Target: a band gap of 0.860 eV (tolerance 0.009 eV) for Mo2TeSe3 (P3m1), to be reached by adjusting the strain along [0001] under uniaxial stress. Method G0W0@PBE, code VASP. The crystal structures had been relaxed beforehand with PBE+D3(BJ). The available settings are -1.5, -0.75, 0, +0.75 and +1.5 %, and runs at any other setting are not possible.

At 0 %, the result is 0.946 eV. The value is too high, and a single point gives no direction. A second run at +0.75 % gives 0.993 eV. A linear estimate from the last two runs puts the target near −1.37 %. The next run is at −1.5 %, the closest setting available, and gives 0.860 eV. That meets the target of 0.860 eV. Search complete.